A target density among crystals of space group C2/m

Which of 13 crystals of space group C2/m has a density of 5.42 g/cm³, within 0.40 g/cm³? Calculations with MACE-MPA-0 in MACE 0.3.16, one candidate at a time, can find out. The table below lists the mean atomic mass of each candidate, known beforehand.

```
candidate,mean atomic mass (u)
Y4BiAsO4,70.35
Y2O3,45.16
Y2Ti2O7,35.05
CaMgSe2,55.58
NbVGa6,70.27
TiNb3O8,37.88
Ta4VC5,83.48
TiNbN2,42.20
ZnCd3O4,58.33
NiCu,61.12
KTl2Bi3S6,105.60
ZrTi2N3,38.16
ZrW5N6,91.21
```

For crystals of space group C2/m, earlier calculations suggest that the density is mostly higher when the mean atomic mass is higher. The choice of candidates follows that trend.

1. The first candidate is KTl2Bi3S6, and its density comes out as 6.27 g/cm³.
2. Since the value is above the target, ZrW5N6 follows, its mean atomic mass of 91.21 u being lower. It returns 13.78 g/cm³.
3. That result for ZrW5N6 does not fit the rule of thumb, showing that more than mean atomic mass is at play. More candidates remain to be tried. Since the value is above the target, Y2Ti2O7 follows, its mean atomic mass of 35.05 u being lower. It returns 3.82 g/cm³.
4. Joining the last two results with a straight line points to a mean atomic mass of roughly 44.07 u. That makes Y2O3, with 45.16 u, the next choice. It returns 5.31 g/cm³.

This is the crystal the search was looking for, found after four runs.